Selection of a crystal by minimum direct gap from crystals that contain silver

Among 13 crystals that contain silver, one with a minimum direct gap of 2.705 eV, within 0.060 eV, is sought. The minimum direct gap is calculated for one candidate after another with PBE in SIESTA. Prior to these calculations, the structures had been relaxed with PBEsol. The table below gives the mean atomic mass, which is known beforehand for each candidate.

```
candidate       structure  mean atomic mass (u)
KSc2AgS4             P2/m                  45.6
Li2Ta3NbAg2O12         R3                  52.9
GaAgSe2             I-42d                  83.9
AlAgW2O8             C2/c                  52.5
InAg6AuS4             R-3                  90.6
LaNb2AgO7           I-4m2                  49.5
NaAg2IBr2            P3m1                  87.6
Sc2CuAgCl8            P-4                  45.4
KAgSiO3              C2/c                  37.2
TaNbAg2O6             R-3                  58.6
Li3AgSe2             Cmme                  47.8
Na6LiAgS4            C2/m                  31.7
Ag6WGeS8               Pm                  72.5
```

Earlier results for crystals that contain silver indicate that a higher mean atomic mass mostly comes with a smaller minimum direct gap, and the candidates are chosen with this in mind.

KSc2AgS4 is calculated first and yields 1.322 eV.

Too low a value is obtained, so the search moves to a lower mean atomic mass. For KAgSiO3, with 37.2 u, the result is 1.755 eV.

As the value is too low, Na6LiAgS4 is calculated next, its mean atomic mass being lower at 31.7 u. The result is 2.718 eV.

This crystal matches the target of 2.705 eV, and the search is stopped.